**Finding the right thickness of a hydrogen-capped film with (10-10) faces for a chosen band gap in SiC (wurtzite)**

The goal is a band gap of 2.75 eV for SiC (wurtzite), give or take 0.04 eV. The question is what thickness of a hydrogen-capped film with (10-10) faces gets there. We use PBE+D3 calculations in CP2K 2026.2 to find out. A separate method, PBE, was used earlier to relax the crystal structures. Runs were possible at a fixed set of settings only. These were 5.4, 8, 10.7 and 13.4 Å.

The search begins at 10.7 Å, with a result of 2.87 eV. That is too high. One run does not show which way to go, so we try 8 Å. It gives 3.11 eV. We went the wrong way. At 13.4 Å, on the opposite side, the calculation gives 2.73 eV. The target is reached, and the search ends after three runs.